A search of crystals of space group Im-3m for a target elastic constant C12

Here we search 11 crystals of space group Im-3m for one with an elastic constant C12 of 176.3 GPa, accepting a deviation of 6.0 GPa. The calculations, made one candidate at a time, use PET-OMAD-S in UPET.

Before we begin, it is helpful to see the volume per atom of each candidate. The values in the table come from earlier calculations.

```
candidate  volume per atom (Å³)
Nb7Au                     17.35
Ta5In3                    18.48
AgSe3                     20.40
AgTe3                     27.37
Zr4Pt7Ge6                 16.52
Pt3Sn7                    22.05
Cd7Pt3                    20.60
K3W4O12                   12.42
Ta7W                      17.35
TaW7                      15.90
NbAu7                     17.10
```

For crystals of space group Im-3m, earlier results suggest a simple rule: where the volume per atom is larger, the elastic constant C12 is mostly lower. We let this rule guide the search.

1. A first calculation is made for Pt3Sn7. The result is 91.9 GPa.
2. Since the value is too low, the next candidate should have a smaller volume per atom. We take NbAu7 (17.10 Å³) and find 173.1 GPa.

This is the crystal we were looking for, and the search ends here after two runs.